We have 11 films with (010) faces. We look for one with an electron affinity of 1.348 eV, within 0.100 eV. Each candidate is calculated separately with r2SCAN+rVV10, using VASP 6.6.1. The atomic positions and cells had already been relaxed with r2SCAN.

The table lists the band gap for each candidate. These values come from earlier calculations.

| candidate | crystal structure | film | band gap (eV) |
|---|---|---|---|
| ZrGeO4(010) | P2_1/c | 7.0 Å | 3.34 |
| MgCd2C3N6(010) | C2/m | 15.5 Å | 2.57 |
| BaAg2SnS4(010) | I222 | 10.7 Å | 1.56 |
| KClO3(010) | P2_1/m | 11.2 Å | 5.73 |
| GeSnN2(010) | Ima2 | 11.5 Å | 0.80 |
| YScInN3(010) | Imm2 | 9.4 Å | 1.64 |
| MgPbS2(010) | Pmmn | 17.1 Å | 1.75 |
| TlBS3(010) | P2_1/c | 11.8 Å | 2.23 |
| MgGeP2(010) | Pna2_1 | 16.3 Å | 1.63 |
| GaIn2Sb3(010) | Imm2 | 13.5 Å | 0.50 |
| ZrO2(010) | P2_1/c | 5.2 Å | 2.60 |

Earlier results for films with (010) faces show that those with a larger band gap mostly have a smaller electron affinity. We use this to choose the next candidate.

The first candidate is BaAg2SnS4(010). Its electron affinity comes out as 4.059 eV. This is too high. So we pick a crystal with a larger band gap: ZrGeO4(010), with 3.34 eV. It gives 4.417 eV. The value for ZrGeO4(010) went away from the target. The band gap is clearly not the only factor. The search continues. We are too high. A crystal with a larger band gap should help. KClO3(010) has 5.73 eV and gives 1.289 eV. So this is the crystal we wanted. The search took three runs.